For 10 films with (0001) faces, AM05 calculations in SIESTA 5.4.2 determine the work function one crystal at a time until one matches 2.30 eV within 0.09 eV.

Each candidate already has a mean nearest-neighbour distance from earlier calculations. The table collects these values.

```
candidate      crystal structure                     film  mean nearest-neighbour distance (Å)
InCu6Sn(0001)                  –   8 Å, In at the surface                                2.592
Li2Mn(0001)                    –  15 Å, Mn at the surface                                2.881
Mg2PtSn(0001)           P6_3/mmc                   12.6 Å                                2.724
Li(0001)                       –  15 Å, Li at the surface                                2.998
AlCu6Sn(0001)                  –   8 Å, Al at the surface                                2.580
Zr3Al(0001)             P6_3/mmc                    5.0 Å                                2.906
Cu6SnSb(0001)                  –   8 Å, Sb at the surface                                2.587
Al3Ni2(0001)                R-3m                    9.9 Å                                2.490
LiAu2Hg(0001)                  –   7 Å, Au at the surface                                2.784
La(0001)                P6_3/mmc                    9.1 Å                                3.592
```

This trend holds for films with (0001) faces in earlier results: as the mean nearest-neighbour distance gets larger, the work function mostly gets smaller. It guides which candidate comes next.

1. We start with Li2Mn(0001), whose work function comes out as 3.42 eV.
2. Since the value is too high, we move to a larger mean nearest-neighbour distance and calculate Li(0001) (2.998 Å), which yields 2.65 eV.
3. To bring the value down, the next candidate is La(0001), with a larger mean nearest-neighbour distance of 3.592 Å. It gives 2.26 eV.

This crystal meets the target, and the search ends.